The aim here is to find the strain along [010] under uniaxial stress at which Mo4Te6SeS (Pm) attains a uniaxial stress of 0.8 GPa, to within 0.2 GPa. The uniaxial stress is computed with rev-vdW-DF2 in VASP. It should be kept in mind that the calculations were restricted to -1.5, -0.75, +0.75 and +1.5 %.

A first calculation at −1.5 % gives a value of −2.1 GPa. The current value is too low, and the physics offers a clear guide here: more stretching needs more tensile stress. Following this, the search turns to +0.75 %, where the value is 0.9 GPa. That result is close enough to the target, so no further runs are needed. In total the search took two runs. Between the calculated points, exactly 0.8 GPa corresponds to roughly +0.675 %.